Looking for the right density among crystals that contain scandium

Here the goal is a density of 6.624 g/cm³, to within 0.100 g/cm³, and the candidates are 12 crystals that contain scandium. Using PBEsol in Quantum ESPRESSO 7.5, we calculate them one at a time.

The mean atomic mass of every candidate is already known:

| candidate | mean atomic mass (u) |
|---|---|
| ScAl2InN4 (R-3m) | 34 |
| YScO3 (R-3c) | 36 |
| Sc2O3 (P6/mmm) | 28 |
| ScTiBi2O6 (R3) | 61 |
| ScAl2In3N6 (C2/m) | 44 |
| ScGaCu2O4 (P-31m) | 38 |
| ScTaO2 (Pnnm) | 64 |
| Sc2GaIn3N6 (C2/m) | 49 |
| ScAl2GaO6 (R3) | 26 |
| ScIn2Cu3O6 (C2/m) | 47 |
| Mg2ScTa (Pmm2) | 69 |
| YSc2In3N6 (Cm) | 51 |

Previous results give us a rule of thumb for crystals that contain scandium. When their mean atomic mass is higher, their density is mostly higher too, and this guides the choice. First up is ScTaO2, and its density is 10.057 g/cm³. The value lies above the target. A crystal with a lower mean atomic mass should help, so YScO3 (36 u) is next, giving 4.929 g/cm³. The linear estimate from the last two results is a mean atomic mass of about 45 u. That makes ScAl2In3N6, with 44 u, the nearest remaining match, and it gives 6.688 g/cm³. So this is the crystal we set out to find, and it took three runs to get there.